This experiment searches 9 crystals of space group Cmc2_1 that contain oxygen for a minimum direct gap of 3.9 eV, allowing 0.1 eV either way. Each candidate is calculated separately with LDA, using GPAW 26.7.0. The structures used here had been relaxed beforehand with a different method, r2SCAN.

For every candidate, the mean atomic mass is known in advance:

```
candidate  mean atomic mass (u)
Al4CO4                    20.44
Li2SnO3                   30.10
In4CO4                    59.48
Li2SiO3                   14.99
ScTaO4                    48.32
Li2GeO3                   22.42
Ga4CO4                    39.43
LaTaO4                    63.98
NbBiO4                    60.98
```

The choice of candidates is guided by a trend seen in earlier results for crystals of space group Cmc2_1 that contain oxygen: where the mean atomic mass is higher, the minimum direct gap is mostly smaller.

The first candidate is LaTaO4, with a minimum direct gap of 3.4 eV.

The value is too low. We move to a lower mean atomic mass and take In4CO4 (59.48 u), which gives 1.1 eV.

The result for In4CO4 moved away from the target, against the rule of thumb, so the mean atomic mass is not all that counts. The search continues. Since the value is too low, the next crystal should have a lower mean atomic mass. The choice is Al4CO4, at 20.44 u, and it yields 4.0 eV.

The result matches the target of 3.9 eV within the tolerance, and this crystal is the one sought. The search ends after three runs.